### Which pressure gives Ca2ZnN2 (I4/mmm) the right lattice thermal conductivity at 300 K

At which pressure does Ca2ZnN2 (I4/mmm) reach a lattice thermal conductivity at 300 K of 18.8 W/(m K), within 0.7 W/(m K)? We answer that by running PBEsol calculations in Quantum ESPRESSO. We can only run it at 0, 4, 8 and 16 GPa, so those are the settings to pick from.

We start at 0 GPa and get 11.4 W/(m K). Here the first run already used the outermost setting and landed too low. With only one side left to try, we take 8 GPa, and the result is 19.1 W/(m K).

This result meets the target within the tolerance, and with two runs made, we're finished. To hit 18.8 W/(m K) exactly, interpolation between the runs suggests about 7.69 GPa.